**Adjusting biaxial strain in the (0001) plane to obtain a given in-plane stress for SiGeN2 (R3m)**

The aim is to find, by calculation with PBE+D3(BJ) in VASP, the biaxial strain in the (0001) plane for which the in-plane stress of SiGeN2 (R3m) equals 8.3 GPa within 0.9 GPa. Calculations are available at -2, -1, +1 and +2 % and at no other settings.

We begin at −2 %, where the calculation yields −9.3 GPa. With the current result too low, the next step follows from the fact that more stretching needs more tensile stress. That step is +1 %, and its value is 4.1 GPa. The linear estimate from the last two runs is about +1.9 %, and the nearest available setting, +2 %, yields 7.8 GPa. This lies within the tolerance of the target, and the search ends after three runs.

In the table below, the runs are listed once more, in the order in which they were performed.

```
strain (%),in-plane stress (GPa)
-2,-9.3
1,4.1
2,7.8
```